This report tracks a search: we vary the share of Si replaced by Ge for CoSi2 (fluorite) until its lattice parameter a reaches 5.3753 Å within 0.0040 Å, calculating with PBE in VASP. We restrict the search to 0, 6.25, 12.5 and 25 %, since the setup allows runs at these settings only.

We begin with a run at 0 %, which gives 5.3580 Å.
At the outermost setting the first run gives a value that is too low. The remaining candidates all lie on one side, and the next run, with 6.25 %, gives 5.3763 Å.
This is within the tolerance, so the search ends.
We interpolate between the runs and find that 5.3753 Å exactly corresponds to about 5.91 %.